Runs with PBEsol in GPAW 26.7.0 were carried out on ScTaPd6 (P4/mmm) to find the strain along [001] under uniaxial stress that gives a density of 11.727 g/cm³, within 0.010 g/cm³. Runs are possible at 0, +1.5, +3 and +4.5 % and at no other settings.

A first run was made at 0 %, giving 11.862 g/cm³.

The value obtained so far is too high. Since stretching a crystal usually lowers its density, the next run is made with +3 %, which gives 11.725 g/cm³. As the target is reached within the tolerance, the search is stopped. Two runs were made in all.